### Finding the strain along [100] under uniaxial stress that gives CoNiCu2 (Pmm2) the wanted mean nearest-neighbour distance

We look for the strain along [100] under uniaxial stress that gives CoNiCu2 (Pmm2) a mean nearest-neighbour distance of 2.5058 Å, within 0.0001 Å, using EAM calculations in LAMMPS. For this exercise, the available settings are limited to -1, 0, +1 and +2 %.

Starting at 0 %, the result is 2.5015 Å. So far the result is too low, and it is known that stretching a crystal usually moves its atoms apart. The search therefore continues with +1 % and obtains 2.5055 Å. The last step went the right way but not far enough, so the next run is at +2 %. It gives 2.5058 Å. With this, the result is within the tolerance and we stop after three runs.